The task is to find which of 9 crystals of space group F-43m has a degree of spin polarisation near the Fermi level of 73.7 %, within 3.0 %. The degree of spin polarisation near the Fermi level is calculated for one candidate at a time with LAK in VASP. These calculations start from structures relaxed with another method, PBE.

The mean atomic mass of each candidate is already known and is listed below.

\begin{tabular}{lr}
\hline
candidate & mean atomic mass (u) \\
\hline
CoNi2Pd & 70.7 \\
FeCoNi2 & 58.0 \\
CaTaFePbO6 & 58.0 \\
HfNbFe4 & 82.5 \\
BaSrMgReO6 & 53.1 \\
ZrNbFe4 & 67.9 \\
BaSrCrBiSe6 & 96.0 \\
BaSrCrBiO6 & 58.2 \\
TaRuGePbO6 & 65.8 \\
\hline
\end{tabular}

In crystals of space group F-43m, the degree of spin polarisation near the Fermi level is mostly lower when the mean atomic mass is higher, as earlier results show. The search uses this trend to pick candidates. The first candidate is BaSrMgReO6, with a degree of spin polarisation near the Fermi level of 100.0 %. The result lies above the target. Next is TaRuGePbO6, whose mean atomic mass of 65.8 u is higher, and the calculation gives 98.0 %. The result is too high, so the next candidate has a higher mean atomic mass: CoNi2Pd, with 70.7 u. It gives 72.9 %. With this value inside the tolerance, the crystal is the one sought, and the workflow finishes after three runs.